## Share of Si replaced by Sn required for a target lattice parameter b in Ti3TaSi4 (Pmmm)

The question addressed is at which share of Si replaced by Sn the lattice parameter b of Ti3TaSi4 (Pmmm) comes to 4.3781 Å, within 0.0090 Å. It is answered with r2SCAN calculations in VASP 6.6.1. Calculations can be carried out at 0, 6.25, 12.5 and 25 % and at no other settings.

The first run, at 6.25 %, gives 4.4287 Å. A second run at 0 % is needed, because the first value is too high and one run gives no direction. It yields 4.3765 Å. This lies within the tolerance of the target, and the search is stopped here. For exactly 4.3781 Å, interpolation between the runs indicates a setting of about 0.19 %.